### Mean nearest-neighbour distance across crystals that contain phosphorus: locating a target value

The question is which of 12 crystals that contain phosphorus has a mean nearest-neighbour distance of 2.433 Å, within 0.010 Å. The mean nearest-neighbour distance is calculated with PBEsol in VASP, one candidate at a time. Known values of mean atomic mass for the candidates are as follows.

```
candidate    structure  mean atomic mass (u)
AlBiAsP             Cc                  85.5
AlIn2P3          I-4m2                  58.3
Al6GaBP8            P1                  30.6
Ag3Hg3P2          Pmmm                 123.4
Ti2P             P-62m                  42.2
In6SbAs2P3        P3m1                  87.8
WP            wurtzite                 107.4
Ag6SbPS6            R3                  70.9
Ga2InAsP2           Cm                  65.2
Al2In2Sb2PN       P3m1                  71.5
AlAgAs2P2           C2                  57.8
B3SbP2          Cmc2_1                  36.0
```

Within crystals that contain phosphorus, those with a higher mean atomic mass have mostly shown a larger mean nearest-neighbour distance in earlier results, and the selection follows this rule.

B3SbP2 comes first and gives 1.993 Å. The value is too low, which points to a higher mean atomic mass. The next candidate, WP at 107.4 u, gives 2.389 Å. A linear estimate from the last two results places the target near a mean atomic mass of 115.3 u. The closest remaining candidate is Ag3Hg3P2 (123.4 u), which yields 2.540 Å. At this point the search is closed without a result. Its guiding rule and the values obtained so far require mean atomic mass between 107.4 u and 123.4 u. The untried candidates all lie outside this window. The nearest computed value was WP's, at 2.389 Å.